The runs below seek the share of Rh replaced by Pt at which Ni2Rh3Ru (C2/m) has a formation energy of 0.033 eV/atom, within 0.003 eV/atom. All of them were carried out with PBEsol in GPAW. The settings available for runs are 0, 33.3, 66.7 and 100 %, and each run uses exactly one of them.

Starting at 0 %, the value obtained is 0.087 eV/atom.

The search began at one end of the settings, where the result turned out too high. Only one direction was left open after that, and the following run, at 66.7 %, gave 0.034 eV/atom. As this lies within the tolerance of the target, the search ended at this point.